## Finding the share of Sn replaced by Pb that gives SnTe (rock salt) a target Debye temperature

For SnTe (rock salt) we ask which share of Sn replaced by Pb gives a Debye temperature of 167 K within 1 K. The answer comes from a series of SevenNet-l3i5 calculations carried out in SevenNet. The available settings are 0, 25, 50, 75 and 100 %, and no others can be used for a run.

The first run, at 50 %, gives 179 K. We are above the target and need a second point to find the direction. At 25 % the result is 186 K. A straight line through the last two runs reaches the target at about 93 %. The nearest setting available is 100 %, and it gives 167 K. That is within the tolerance, and the search ends here.

For reference, all of these runs are collected here in the order they were carried out.

```
share replaced (%)  elastic Debye temperature (K)
50                                            179
25                                            186
100                                           167
```